### Target maximum zone-centre phonon frequency without LO shift: candidates among crystals that contain indium

Which of 11 crystals that contain indium has a maximum zone-centre phonon frequency without LO shift of 239.02 cm⁻¹, within 20.00 cm⁻¹? We calculate the maximum zone-centre phonon frequency without LO shift one candidate at a time with PET-OMAD-S in UPET 0.3.1.

The mean atomic masses of the candidates, known in advance, are:

```json
[
  {"candidate": "Al2In2Sb3N", "structure": "R3m", "mean atomic mass (u)": 82.86},
  {"candidate": "In5Sb3As2", "structure": "R3m", "mean atomic mass (u)": 108.92},
  {"candidate": "Ga2InAs3", "structure": "I-4m2", "mean atomic mass (u)": 79.84},
  {"candidate": "Y2InN3", "structure": "Immm", "mean atomic mass (u)": 55.78},
  {"candidate": "In4SbAs2P", "structure": "R3m", "mean atomic mass (u)": 95.23},
  {"candidate": "In2PdSn2", "structure": "I4mm", "mean atomic mass (u)": 114.70},
  {"candidate": "AgInTe2", "structure": "R3m", "mean atomic mass (u)": 119.47},
  {"candidate": "Ga3In2BN6", "structure": "P3m1", "mean atomic mass (u)": 44.47},
  {"candidate": "Al2In3SbAs4", "structure": "Cm", "mean atomic mass (u)": 81.99},
  {"candidate": "K2InBiI6", "structure": "Fm-3m", "mean atomic mass (u)": 116.34},
  {"candidate": "Ga2In3Sb3As2", "structure": "Imm2", "mean atomic mass (u)": 99.90}
]
```

The choice is guided by earlier results for crystals that contain indium: where the mean atomic mass is higher, the maximum zone-centre phonon frequency without LO shift is mostly lower.

The calculation for In2PdSn2, the first candidate, yields a maximum zone-centre phonon frequency without LO shift of 127.14 cm⁻¹.

Since the value is below the target, we turn to Ga2In3Sb3As2, with a lower mean atomic mass of 99.90 u. It returns 221.97 cm⁻¹.

The result is close enough to 239.02 cm⁻¹, and this crystal completes the search.